## Screening aluminium-doped crystals for a chosen substitution energy

We now ask which of 10 aluminium-doped crystals has a substitution energy of 1.187 eV, within 0.200 eV, calculating the substitution energy for one candidate at a time with PBEsol in VASP. The table below gives the change in volume per atom of every candidate, taken from earlier calculations.

| candidate | crystal structure | defect | change in volume (%) |
|---|---|---|---|
| Zn4BeTe4Se | R3m | Al-doped, cell of 30 atoms | 1.168 |
| Si3Ge3N8 | P3 | Al-doped, cell of 28 atoms | 0.255 |
| WSnO5 | Pmc2_1 | Al-doped, cell of 28 atoms | -1.532 |
| ZrCuSi2 | P4/nmm | Al-doped, cell of 32 atoms | 0.549 |
| Si7Ge | R3m | Al-doped, cell of 32 atoms | 0.486 |
| Mg3TeSeS | P3m1 | Al-doped, cell of 24 atoms | -0.328 |
| CdSiTeC | R3m | Al-doped, cell of 28 atoms | -2.205 |
| PdPtGe | P-62m | Al-doped, cell of 27 atoms | -0.210 |
| LaB6 | Pm-3m | Al-doped, cell of 28 atoms | 5.623 |
| Y2Si2O7 | C2/m | Al-doped, cell of 33 atoms | 1.599 |

For aluminium-doped crystals, earlier results suggest that the change in volume per atom and the substitution energy tend to rise together: a larger change in volume per atom mostly comes with a higher substitution energy. This helps us choose among the candidates. Our first choice is Al-doped Si3Ge3N8, for which we obtain -0.752 eV. Since the value is too low, the search turns to a larger change in volume per atom, choosing Al-doped Y2Si2O7 (1.599 %). It gives 2.691 eV. A linear estimate from the last two results places the target near a change in volume per atom of 1.012 %. Among those left, Al-doped Zn4BeTe4Se comes closest with 1.168 %, and the calculation gives 1.314 eV. The result lies close enough to the target of 1.187 eV, and this crystal is therefore the one sought.